Screening films that contain arsenic for a crystal with a given electron affinity

Among 15 films that contain arsenic, we look for one with an electron affinity of 3.518 eV, to within 0.040 eV. Calculations use PBE in GPAW, one candidate per run. The geometries were taken from an earlier relaxation with PBEsol.

The candidates and their band gap, as found in earlier calculations, are these:

| candidate | crystal structure | film | band gap (eV) |
|---|---|---|---|
| AlGa2AsP2(010) | Cm | 7.8 Å | 1.182 |
| Al3SbAs2(100) | Imm2 | 10.3 Å | 0.664 |
| Ga2AsP(11-20) | P3m1 | 7.8 Å | 1.567 |
| Ga2SbAs(10-10) | – | 8 Å, As at the surface | 0.731 |
| Al3SbAsP(010) | Cm | 4.1 Å | 1.838 |
| Ga3Sb2As(100) | I-4m2 | 8.5 Å | 0.476 |
| AlGa2As2P(100) | I-4m2 | 5.9 Å | 0.251 |
| Al4GaAs5(100) | I-4 | 13.5 Å | 0.595 |
| GaInAsP(11-20) | – | 8 Å, As at the surface | 1.472 |
| GaAs(110) | zinc blende | 4.0 Å | 1.612 |
| InAs(110) | zinc blende | 8.6 Å | 0.876 |
| Ga2InAs2P(100) | I-4m2 | 8.1 Å | 0.900 |
| Ga2InSb2As(11-20) | P3m1 | 4.3 Å | 1.252 |
| Al2GaAsP2(100) | Imm2 | 11.7 Å | 1.126 |
| Ga3SbAs2(010) | Imm2 | 18.5 Å | 0.563 |

Earlier results for films that contain arsenic point to a trend. A larger band gap mostly comes with a smaller electron affinity, so we pick candidates accordingly.

The calculation for Ga2InAs2P(100), our first candidate, gives an electron affinity of 3.992 eV. The last value is too high. A larger band gap points to GaInAsP(11-20), at 1.472 eV, which gives 3.737 eV. That result is too high, so a crystal with a larger band gap comes next: Al3SbAsP(010), whose band gap is 1.838 eV. It gives 3.546 eV. The value is within the tolerance, so the search ends with this crystal after three runs.